This memo tracks a search over 10 crystals of space group C2/m that contain tellurium. Target band gap: 0.176 eV, within 0.020 eV. Runs use PBEsol in SIESTA 5.4.2, one crystal at a time. Earlier runs already give the mean nearest-neighbour distance for all candidates. See the table.

| candidate | mean nearest-neighbour distance (Å) |
|---|---|
| Mg3Te2S | 2.782 |
| HgSn2Pb3Te6 | 3.116 |
| Ta2NbTe6 | 2.745 |
| MgSn2Pb3Te6 | 3.106 |
| Ge3SnTe4 | 2.976 |
| Ga6SbPTe4 | 2.752 |
| Cd3Pb9Te6Se4S2 | 3.012 |
| Ni2RhTe4 | 2.600 |
| SnPb4Te2S3 | 2.982 |
| MgHgTe10 | 2.864 |

Earlier results on crystals of space group C2/m that contain tellurium are used here. In that group, the band gap is mostly larger where the mean nearest-neighbour distance is larger.

1. We start with Ni2RhTe4. Result: 0.000 eV.
2. The result is below target. We move to a larger mean nearest-neighbour distance and pick Ta2NbTe6 (2.745 Å). Result: 0.000 eV.
3. Too low, so we look for a larger mean nearest-neighbour distance. MgHgTe10 has 2.864 Å. It gives 0.000 eV.
4. Below target. Next candidate: Cd3Pb9Te6Se4S2, whose mean nearest-neighbour distance is larger at 3.012 Å. Result: 0.509 eV.
5. The last two results, on a straight line, point to a mean nearest-neighbour distance of about 2.915 Å. Ge3SnTe4 (2.976 Å) is nearest and gives 0.172 eV.

This is the crystal that was looked for. The search ends after five runs.